Which of 13 crystals of three elements has a minimum direct gap of 3.392 eV, within 0.100 eV? The minimum direct gap is calculated for one candidate at a time, with r2SCAN in VASP. All structures were first relaxed with PBEsol. The values were then calculated on these structures. The mean atomic mass of each candidate is already known. It is listed below.

```json
[
  {"candidate": "ZnSiN2 (P3m1)", "mean atomic mass (u)": 30},
  {"candidate": "Sr4GeBr4 (P-43m)", "mean atomic mass (u)": 83},
  {"candidate": "CdPbSe2 (R-3m)", "mean atomic mass (u)": 119},
  {"candidate": "KYS2 (R-3m)", "mean atomic mass (u)": 48},
  {"candidate": "RbNbO3 (Amm2)", "mean atomic mass (u)": 45},
  {"candidate": "ZrTiO4 (Pmn2_1)", "mean atomic mass (u)": 34},
  {"candidate": "Na4SnS4 (P-42_1c)", "mean atomic mass (u)": 38},
  {"candidate": "In6AsP5 (C222)", "mean atomic mass (u)": 77},
  {"candidate": "Zr3GeO8 (Pmm2)", "mean atomic mass (u)": 40},
  {"candidate": "Ag6TeO6 (R-3)", "mean atomic mass (u)": 67},
  {"candidate": "MgCd4Te5 (I-4m2)", "mean atomic mass (u)": 111},
  {"candidate": "AlGaO3 (R3c)", "mean atomic mass (u)": 29},
  {"candidate": "ScAuSe2 (P3m1)", "mean atomic mass (u)": 100}
]
```

Earlier results for crystals of three elements suggest a rule. A higher mean atomic mass mostly comes with a smaller minimum direct gap. Candidates were chosen with this in mind. The first candidate is AlGaO3. Its minimum direct gap is 4.771 eV. This exceeds the target. Ag6TeO6 is chosen next, since its mean atomic mass of 67 u is higher. The result is 0.997 eV. By a linear estimate, the target lies at a mean atomic mass of about 43 u. The nearest candidate left is RbNbO3 (45 u). It gives 3.337 eV. The crystal meets the condition. The search took three runs.